The aim was to find, among 9 crystals that contain zinc, one whose effective electron mass is 0.09 mₑ to within 0.02 mₑ. I used PBEsol in Quantum ESPRESSO and calculated one candidate at a time. Earlier calculations give the minimum direct gap of all candidates, as listed below.

```
candidate   structure  minimum direct gap (eV)
Mg3ZnSeS3        Pmm2                    2.524
ZnCd3TeSe3       P3m1                    0.455
Ca2ZnF6          Immm                    5.328
Zn5Te4Se          I-4                    1.195
Zn4Ga2O7     P6_3/mmc                    0.952
BaZnFeH6        F-43m                    1.485
Li2ZnSnS4       I-42m                    1.746
MgZn2Be2O5         Cm                    2.319
ZnAl2SiN4          Pm                    2.415
```

I relied on a trend seen in earlier results for crystals that contain zinc: where the minimum direct gap is larger, the effective electron mass is mostly larger as well. I started with Li2ZnSnS4, which gives 0.25 mₑ. Since the result is too high, the next candidate has a smaller minimum direct gap. I chose Zn5Te4Se (1.195 eV), which gives 0.08 mₑ. So this is the crystal that the search was meant to find, reached after two runs.